### Search among crystals that contain selenium for a specified band gap

Question: which of 12 crystals that contain selenium has a band gap of 2.555 eV, within 0.100 eV? The band gap is calculated for one candidate at a time with RPBE in PySCF. The crystal structures had been relaxed with PBEsol before these calculations. Each candidate's mean atomic mass is available beforehand, as listed here.

| candidate | structure | mean atomic mass (u) |
|---|---|---|
| Cd3SeS2 | P-3m1 | 80 |
| Hg3SeS2 | P-3m1 | 124 |
| HfSn3Se8 | Pm-3m | 97 |
| Sb2SeSI2 | Pmn2_1 | 101 |
| CaSe | rock salt | 60 |
| Pb3SeS2 | P-3m1 | 127 |
| K2Se | antifluorite | 52 |
| Lu2SeO2 | P-3m1 | 92 |
| AlAgSe2 | I-42d | 73 |
| Y2SeO2 | P-3m1 | 58 |
| SbSeI | Pnma | 109 |
| CaYScTe2Se2 | P2/m | 84 |

Guided by earlier results for crystals that contain selenium, where a higher mean atomic mass mostly came with a smaller band gap, the search picks candidates accordingly. First up is Hg3SeS2, at 0.000 eV. Since the result falls short, CaSe is chosen for its lower mean atomic mass of 60 u. Result: 2.391 eV. The next choice follows a straight line through the last two results, which reaches the target at a mean atomic mass near 56 u. Nearest remaining is Y2SeO2 (58 u), with 2.242 eV. Contrary to the trend, Y2SeO2 moves the result away from the target. The search proceeds with mean atomic mass as a rough guide only. With the result too low, the search moves to K2Se, whose mean atomic mass is 52 u, a lower value. It yields 2.527 eV. K2Se meets the target with 2.527 eV, after four runs.